## Locating a target minimum direct gap among crystals that contain bismuth

Calculations with HSE06 in VASP are made for one candidate at a time, to find which of 13 crystals that contain bismuth has a minimum direct gap of 4.4 eV within 0.1 eV. The geometries were taken from an earlier relaxation with PBEsol.

The mean atomic mass of each candidate is already known and is listed below.

\begin{tabular}{lrr}
\hline
candidate & structure & mean atomic mass (u) \\
\hline
Bi2Sb2Te3S3 & Cm & 114.05 \\
BiO2 & C2/c & 80.33 \\
YBiH2O4 & Pm & 45.49 \\
Bi4INO4 & C2/m & 104.08 \\
Tl3BiSe3 & R3m & 151.29 \\
ScBiN2 & C2/m & 70.49 \\
Sr3BiAs & Pm-3m & 109.35 \\
AlBiO3 & cubic perovskite & 56.79 \\
ScBiO3 & Cc & 60.39 \\
Bi2SeO2 & I4/mmm & 105.79 \\
Sr2TaBiO6 & Pmm2 & 66.12 \\
NaBiO3 & R3c & 55.99 \\
SrMg2Bi2 & P-3m1 & 110.84 \\
\hline
\end{tabular}

For crystals that contain bismuth, a higher mean atomic mass has mostly been found together with a smaller minimum direct gap. The next candidate is chosen on this basis.

The first candidate is SrMg2Bi2, for which a minimum direct gap of 1.1 eV is obtained. This is too low, so a crystal with a lower mean atomic mass is taken next: YBiH2O4, with 45.49 u. It gives 4.4 eV. The crystal sought is thus found after two runs.